**Which of the crystals of three elements has the wanted elastic constant C33**

The task is to find which of 12 crystals of three elements has an elastic constant C33 of 157 GPa, within 20 GPa. We calculate the elastic constant C33 for one candidate at a time with PET-OMat-S in UPET.

Here are the mean nearest-neighbour distances of the candidates, all from earlier calculations.

\begin{tabular}{lr}
\hline
candidate & mean nearest-neighbour distance (Å) \\
\hline
Zr2W3N5 (R-3m) & 2.20 \\
CuSbS2 (P3m1) & 2.38 \\
GdNi2Si3 (P6/mmm) & 2.50 \\
AlBO3 (R-3c) & 1.50 \\
Fe2CoNi (R3m) & 2.50 \\
HfV5N6 (P-6m2) & 2.08 \\
GaBN2 (P3m1) & 1.66 \\
Cu3TeSe (P4mm) & 2.51 \\
Co3Ni3Cu2 (P-4m2) & 2.49 \\
NiAuSb2 (P-3m1) & 2.68 \\
Ni4Si3Ge (R3) & 2.38 \\
Mn6InSn (P-6m2) & 2.56 \\
\hline
\end{tabular}

The choice is guided by what earlier results show for crystals of three elements: where the mean nearest-neighbour distance is larger, the elastic constant C33 is mostly lower.

First we calculate Ni4Si3Ge and get 202 GPa. Since the result is too high, the next candidate should have a larger mean nearest-neighbour distance. We take GdNi2Si3 (2.50 Å) and get 308 GPa. The result for GdNi2Si3 breaks the rule of thumb, a reminder that the mean nearest-neighbour distance is not the only factor. The search continues. To bring the result down, we choose NiAuSb2, whose mean nearest-neighbour distance of 2.68 Å is larger. Its result is 162 GPa. Its value is close enough to 157 GPa, which makes it the crystal we wanted. The search took three runs.